### Search over biaxial strain in the (010) plane for a target strain normal to the plane of HfNiIr2Si4 (Pm)

Task: find the biaxial strain in the (010) plane at which HfNiIr2Si4 (Pm) has a strain normal to the plane of 1.6 % ± 0.2 %, using PBE in CP2K. No setting other than -1.6, -0.8, +0.8 and +1.6 % can be run.

Starting point: +0.8 %, giving -0.8 %. The value so far is too low. Since a crystal that is stretched in a plane usually gets thinner across it, the next setting is -0.8 %, which gives 0.8 %. A linear estimate based on the last two runs gives about -1.60 %. The closest setting available is -1.6 %, with 1.7 %. The result is close enough to 1.6 %, and the search ends here.